## The pressure at which MoSi2 (I4/mmm) reaches a given basal-plane Drude plasma energy

This part of the data set asks at which pressure the basal-plane Drude plasma energy of MoSi2 (I4/mmm) reaches 2.27 eV, within 0.01 eV. The answer comes from calculations with r2SCAN in the unnamed plane-wave code. Within this data set, results can only be looked up at 0, 3, 6, 9 and 12 GPa.

At 6 GPa, the first calculation gives 2.20 eV. Too low so far. A second point is needed to find the direction, and the run at 9 GPa gives 2.24 eV. Following a straight line through the two most recent runs, the target would be met at roughly 11.2 GPa. At 12 GPa, the nearest setting, the result is 2.28 eV. This is within the tolerance, and the search ends after three runs.